This part looks for the biaxial strain in the (0001) plane that gives SnO2 (P6_3mc) a minimum optical phonon frequency of 60 cm⁻¹, within 1 cm⁻¹. All runs use PBE+D3(BJ) in VASP 6.6.1. We can only run the calculation at 0, +1.5, +3 and +4.5 %.

We start at 0 %, which gives 45 cm⁻¹.

A first run at the outermost setting gave a value that was too low. The only way to go from there is toward the other end, so we tried +1.5 % next and got 46 cm⁻¹.

We are getting closer but have not reached the target yet, so we continue to +3 %, which gives 51 cm⁻¹.

Drawing a straight line through the last two results puts the target at about +5.7 %. We run at +4.5 %, the closest setting available, and get 59 cm⁻¹.

That falls within the tolerance, which finishes the search after four runs.